An ionisation energy of 6.22 eV, to within 0.04 eV, is the aim of a search among 8 single layers. Candidates are calculated one at a time with HSE06@PBE in GPAW. The crystal structures had been relaxed beforehand with rVV10.

Earlier calculations give the following values of the band gap for the candidates.

| candidate | band gap (eV) |
|---|---|
| MoS2 | 2.3 |
| AlN | 4.0 |
| MoSe2 | 2.0 |
| PbO | 3.6 |
| MoTe2 | 1.5 |
| PbSeO3 | 4.8 |
| GeS | 2.4 |
| AgBP2S6 | 2.3 |

Earlier results for single layers show that a larger band gap mostly goes with a higher ionisation energy. This is used to guide the choice.

1. The search starts with PbO, giving 5.38 eV.
2. This is too low, so a crystal with a larger band gap is taken next: PbSeO3, with 4.8 eV. It gives 6.85 eV.
3. The last two results, joined by a straight line, suggest a band gap of about 4.3 eV. Among those left, AlN (4.0 eV) is closest, and it gives 6.22 eV.

With this result, the search is concluded. This crystal meets the target.